Target: a mean nearest-neighbour distance of 2.32 Å ± 0.01 Å for InCd2SbO2 (I4/mmm). Runs with PBEsol in VASP vary the pressure until the target is met. Runs are possible only at 0, 2.5, 5 and 7.5 GPa.

A run at 5 GPa opens the search with 2.34 Å.

The current result is too high. It is known that pressure usually brings the atoms closer together. This points to 7.5 GPa, which gives 2.32 Å. This lies within the tolerance, so the search ends after two runs.